**Screening crystals of three elements for a target minimum direct gap**

We search 12 crystals of three elements for a minimum direct gap of 1.7 eV, within 0.1 eV, with one B3PW91 calculation in PySCF per candidate. The calculations use structures previously relaxed with PBEsol.

The table gives the known mean atomic mass of each candidate.

```
candidate                  mean atomic mass (u)
TiSiO4 (Cmmm)                                23
Cd3HgS4 (P3m1)                               83
Tl3AsSe3 (R3m)                              132
TiSnS4 (I-4)                                 49
BaTiO3 (P4mm)                                47
SrHfO3 (cubic perovskite)                    63
K2BaS2 (P-3m1)                               56
Al3AsP2 (I-4m2)                              36
Ba2SbI (P3m1)                               131
Ga4As3P (Amm2)                               67
GaInP2 (P3m1)                                62
BaAgSb (P6_3/mmc)                           122
```

For crystals of three elements, earlier results indicate that the minimum direct gap is mostly smaller where the mean atomic mass is higher. This guides the choice. The search begins with TiSiO4, with a minimum direct gap of 2.9 eV. This is too high, so a crystal with a higher mean atomic mass follows: K2BaS2 (56 u), which gives 4.4 eV. Against the rule of thumb, K2BaS2 moved the result away from the target. The mean atomic mass is evidently not the only factor, and the search goes on. A higher mean atomic mass should lower the result, so BaAgSb (122 u) is calculated next, giving 1.3 eV. A lower mean atomic mass should raise the result, so Cd3HgS4 (83 u) is calculated next, giving 1.7 eV. The search therefore ends here, with this crystal as the one sought.